At which strain along a shortest lattice vector under uniaxial stress does Pt3SnSe6S2 (single layer) attain a minimum direct gap of 1.039 eV within 0.010 eV? I address this question with PBE in Quantum ESPRESSO 7.5. I could only run calculations at -1.6, -0.8, 0, +0.8 and +1.6 %, so the answer is restricted to these settings.

A first calculation at 0 % results in 1.095 eV. This is too high, and a single run does not show which direction to take, so I run a second calculation at -1.6 %. It gives 0.987 eV. A linear estimate from the last two points gives about -0.83 %. I therefore run at -0.8 %, the nearest available setting, and get 1.043 eV. This is close enough to 1.039 eV to meet the tolerance, and I stopped there.